One candidate at a time, PET-OMat-S calculations in UPET 0.3.1 give the Young's modulus of 9 crystals of space group Pmm2, with the aim of reaching 181.1 GPa within 10.0 GPa.

The following table lists the volume per atom of each candidate, taken from earlier calculations.

| candidate | volume per atom (Å³) |
|---|---|
| Fe2CoNiB4 | 7.902 |
| FeAg3 | 16.539 |
| Ti2NbMoSi4 | 15.328 |
| Ni3Ru5 | 12.804 |
| Co2NiPd | 12.098 |
| CdHgTeSe | 33.457 |
| ZrTaSiGe | 17.598 |
| Ti2NbMoSi8 | 14.483 |
| Cu3SbTe4 | 28.550 |

Since earlier results for crystals of space group Pmm2 show that those with a larger volume per atom mostly have a lower Young's modulus, the volume per atom of each candidate offered a guide to where its Young's modulus would lie.

1. The search starts with Cu3SbTe4, which gives a Young's modulus of 25.8 GPa.
2. This is below the target, and ZrTaSiGe is chosen next for its smaller volume per atom of 17.598 Å³. It yields 111.2 GPa.
3. According to a straight line through the last two results, a volume per atom of about 8.634 Å³ should meet the target. The closest of the remaining crystals is Fe2CoNiB4, with 7.902 Å³, which gives 361.5 GPa.
4. The last two results, joined by a straight line, point to a volume per atom of about 14.890 Å³. Running Ti2NbMoSi8 (14.483 Å³), the nearest remaining, gives 174.4 GPa.

With this, the search has found the crystal it was looking for after four runs.